# AlCo (CsCl type): pressure required for a given lattice parameter a

For AlCo (CsCl type), the pressure giving a lattice parameter a of 2.7702 Å, to within 0.0020 Å, was sought through a series of calculations with PET-MAD-S 1.6 in UPET. The available settings were limited to 0, 2.5, 5 and 10 GPa, and no runs were made at other values.

At 0 GPa, the starting point, the result was 2.8205 Å.

The value so far was too high. Since pressure usually shortens the lattice parameters, the next run used 2.5 GPa, which gave 2.8064 Å.

A straight line through the last two runs reached the target at about 8.9 GPa. The nearest available setting, 10 GPa, gave 2.7712 Å.

This lay within the tolerance, and no further settings were tried.

The table below gives every run described above, in the order of execution.

```json
[
  {"pressure (GPa)": 0, "a (Å)": 2.8205},
  {"pressure (GPa)": 2.5, "a (Å)": 2.8064},
  {"pressure (GPa)": 10, "a (Å)": 2.7712}
]
```